### Matching a target mean nearest-neighbour distance across crystals of space group Im-3

This search asks which of 12 crystals of space group Im-3 has a mean nearest-neighbour distance of 2.55 Å, within 0.03 Å. We calculate the mean nearest-neighbour distance with PBEsol in VASP 6.6.1, one candidate at a time. We already know the mean atomic mass of every candidate, as the following table shows.

| candidate | mean atomic mass (u) |
|---|---|
| Zr4Zn3SnO12 | 43.59 |
| NiP3 | 37.90 |
| Hf4Zn3SnO12 | 61.04 |
| Ag12W | 113.71 |
| CaCu4Sb12 | 103.26 |
| Mg3Hf4SnO12 | 54.88 |
| Ti4Zn3SnO12 | 34.92 |
| LaOs4As12 | 105.82 |
| CaOs4Sb12 | 133.07 |
| CaTi4Cu3O12 | 30.71 |
| Co12W | 68.54 |
| Ti4Cu3O12 | 30.22 |

In earlier results, crystals of space group Im-3 whose mean atomic mass is higher mostly show a mean nearest-neighbour distance that is larger. The choice of candidates relies on this.

1. CaTi4Cu3O12 comes first and gives a mean nearest-neighbour distance of 1.98 Å.
2. To raise the value, the next candidate is CaCu4Sb12, with a higher mean atomic mass of 103.26 u. It gives 2.70 Å.
3. Since the value is too high, we move to a lower mean atomic mass and calculate Co12W (68.54 u), which yields 2.38 Å.

After three runs, the search stops with no crystal found. The results and the search rule place the mean atomic mass of the wanted crystal between 68.54 u and 103.26 u. No untried candidate lies in this interval. The nearest value comes from CaCu4Sb12, with 2.70 Å.